## The minimum direct gap of crystals that contain magnesium: a search for a given value

The question was which of 13 crystals that contain magnesium had a minimum direct gap of 2.69 eV, within 0.10 eV. The minimum direct gap was calculated for one candidate at a time with PBEsol in SIESTA.

Before the search, the formation energy of every candidate was available from earlier work, and these values were tabulated as follows.

```
candidate           formation energy (eV/atom)
BaMg2As2 (P-3m1)                         -1.02
MgTiO3 (C2/m)                            -3.16
MgHf2ZnO6 (R3)                           -3.04
MgZn3O4 (Cm)                             -1.85
Mg2Zn3Te3Se2 (R3m)                       -0.61
MgZn2O3 (I4/mmm)                         -1.95
MgZnO2 (P4/mmm)                          -2.21
Mg6Cd2Se3S5 (P3m1)                       -1.18
MgMoN2 (P6_3/mmc)                        -1.26
Mg2Zn3S5 (R3m)                           -1.01
MgZnF4 (P-42_1m)                         -3.03
MgZn4HgS6 (R3m)                          -0.76
Mg2AlAgSe4 (I-42m)                       -0.90
```

In selecting candidates, I relied on the trend found earlier for crystals that contain magnesium: those with a higher formation energy mostly showed a smaller minimum direct gap.

The calculation for MgZnF4, the first candidate, gave 5.29 eV.

Since the result was too high, the next candidate was chosen with a higher formation energy. This was MgMoN2 (-1.26 eV/atom), which gave 1.64 eV.

From the last two results, a straight line suggested a formation energy of about -1.77 eV/atom. Among those left, MgZn3O4 was nearest at -1.85 eV/atom, and its result was 1.41 eV.

Contrary to the rule of thumb, MgZn3O4 moved the result away from the target. The formation energy evidently did not decide the outcome on its own, and the search went on. As the result lay below the target, MgZnO2 was taken next for its lower formation energy of -2.21 eV/atom, and it gave 2.83 eV.

A straight line through the last two results placed the target at a formation energy of about -2.17 eV/atom. Of the remaining candidates, MgZn2O3 came nearest, with -1.95 eV/atom, and gave 2.70 eV.

This crystal therefore matched the target of 2.69 eV, and the search was complete after five runs.